**Identifying, among crystals of four elements, a crystal of given formation energy**

This search looks for a crystal with a formation energy of -3.3693 eV/atom, within 0.1000 eV/atom, among 14 crystals of four elements. Each candidate is calculated separately with r2SCAN as implemented in VASP.

For each candidate, the mean nearest-neighbour distance from earlier calculations is given in the following table.

| candidate | mean nearest-neighbour distance (Å) |
|---|---|
| AlIn3PN3 (P3m1) | 2.1186 |
| TiTa2NbN4 (I-4m2) | 2.1696 |
| ZrCdCu2Se4 (I-42m) | 2.4787 |
| Ni2PtIrSi4 (Pm) | 2.3490 |
| Ti3Ta3Al2C4 (P3m1) | 2.2593 |
| Al3NiPtRu (C2/m) | 2.5494 |
| AlGaIn2Sb4 (Amm2) | 2.7186 |
| KSiAsO (R3m) | 2.0327 |
| Zn3Cd3Te5S (P3m1) | 2.6447 |
| NaVAgF6 (F-43m) | 2.0305 |
| Lu2TaNbO8 (Immm) | 2.0139 |
| Ti2Mo2CN (Imm2) | 2.0349 |
| CdSnAsP (I2_12_12_1) | 2.5679 |
| YGaIn2N4 (Pm) | 2.0729 |

The selection relies on a trend seen in earlier results for crystals of four elements: a larger mean nearest-neighbour distance mostly accompanies a higher formation energy.

1. The search begins with Ni2PtIrSi4, which gives -0.6100 eV/atom.
2. The result is too high. The next candidate therefore has a smaller mean nearest-neighbour distance: Lu2TaNbO8, at 2.0139 Å, which gives -3.3949 eV/atom.

The result agrees with the target of -3.3693 eV/atom within the tolerance, and this crystal is therefore the one that was sought.